Selecting a crystal with a target band gap from crystals that contain zinc

To identify a crystal with a band gap of 2.39 eV (tolerance 0.20 eV) among 13 crystals that contain zinc, GLLB-SC calculations were run in GPAW for one candidate at a time. Before the properties were calculated, each structure had been relaxed at the PBEsol level.

The search was guided by the known mean atomic mass of each candidate, given in the table below.

| candidate | mean atomic mass (u) |
|---|---|
| ZnBeS2 (P-4m2) | 34.63 |
| Zn2TeS (P-4m2) | 72.60 |
| MgZnHgTe3 (C222_1) | 112.18 |
| ZnCd3Se2S2 (Cm) | 78.08 |
| BaZnSO (Cmcm) | 62.69 |
| ZnCdTeSe (R3m) | 96.09 |
| Mg3Zn5O8 (P3m1) | 32.99 |
| Zn3CdTe4 (Cm) | 102.37 |
| MgZnAl3GaO8 (R3m) | 26.31 |
| MgZnPI (Pm) | 61.89 |
| ZnO (zinc blende) | 40.69 |
| ZnGeP2 (I-42d) | 49.99 |
| ZnCl2 (I-42d) | 45.43 |

For crystals that contain zinc, previous results indicated that a higher mean atomic mass was mostly accompanied by a smaller band gap. This trend was used to choose the next candidate.

For MgZnPI, the first crystal calculated, the result was 1.80 eV.

As the last result was too low, the search moved to a lower mean atomic mass and took ZnGeP2 (49.99 u), giving 1.93 eV.

The result was too low, so a crystal with a lower mean atomic mass was chosen next: ZnCl2, with a mean atomic mass of 45.43 u. It gave 6.92 eV.

The search ended without a match. From the results obtained and the rule that guided the search, the mean atomic mass of the wanted crystal was expected to lie between 45.43 u and 49.99 u, but none of the untried candidates fell in that range. The closest result was that of ZnGeP2, at 1.93 eV.